### Setting the strain normal to the plane of AgHgPd2 (C2/m) by biaxial strain in the (010) plane

The aim is to find the biaxial strain in the (010) plane at which AgHgPd2 (C2/m) has a strain normal to the plane of -1.053 % to within 0.300 %, using r2SCAN in the unnamed plane-wave code. We can carry out calculations at -2, -1, +1 and +2 %, and at no other settings.

We started at -1 %, which gives 1.433 %. A crystal that is stretched in a plane usually gets thinner across it, as is well established. With the value too high, the search moves to +2 % and obtains -2.173 %.

Drawing a straight line through the last two results suggests about +1.1 %. The nearest setting we can use is +1 %, giving -1.134 %. That meets the tolerance, and the search finishes after three runs.

Every run mentioned above appears in the table that follows, listed in order of calculation.

| strain (%) | normal strain (%) |
|---|---|
| -1 | 1.433 |
| 2 | -2.173 |
| 1 | -1.134 |